Out of 12 crystals of space group R-3m, we want the one with a formation energy of -1.6994 eV/atom, give or take 0.0700 eV/atom. Each candidate gets its own r2SCAN run in VASP. First, the mean nearest-neighbour distance of each candidate. These come from earlier calculations.

```
candidate   mean nearest-neighbour distance (Å)
Sr2Pd3Pt                                 2.9290
Al3Ni                                    2.5320
RbBiF4                                   2.3997
Zr3Ge3N8                                 1.9826
Rb2LiInCl6                               2.7290
K2Pb3Bi                                  3.5043
Lu4Zn2CuIr                               2.9219
AgBiSe2                                  2.8971
AgSbTe2                                  3.0268
Ca2N                                     2.4262
MgGeO2                                   2.1901
Bi2Se3                                   2.9045
```

For crystals of space group R-3m, a larger mean nearest-neighbour distance mostly goes with a higher formation energy. That is what earlier results show. So it guides our choice.

1. The first run is AgSbTe2, and it gives -0.1003 eV/atom.
2. That's above the target. We go for a smaller mean nearest-neighbour distance: MgGeO2, with 2.1901 Å. Result: -1.6981 eV/atom.

Good. This is the crystal we wanted.